Calculations with RPBE in GPAW were used to determine at which biaxial strain in the (0001) plane the density of states near the Fermi level of Ta3AlC2 (P6_3/mmc) came to 0.155 states/eV per atom, within 0.005 states/eV per atom. Prior to these calculations, PBE had been used to relax the crystal structures. Runs were possible at -2, -1, 0, +1 and +2 % and at no intermediate or further settings.

At 0 %, the first run gave 0.202 states/eV per atom. Too high a value had been obtained, and with only one run the direction was unclear. At -1 %, the second run gave 0.177 states/eV per atom. A linear estimate from the last two runs put the target at about -1.9 %, so the next run was made at the nearest available setting, -2 %. It gave 0.158 states/eV per atom. This was within the tolerance, and the search ended there.

The table below collects every run from this section, in the order in which they were performed.

```
strain (%),DOS within 0.4 eV of the Fermi level (states/eV per atom)
0,0.202
-1,0.177
-2,0.158
```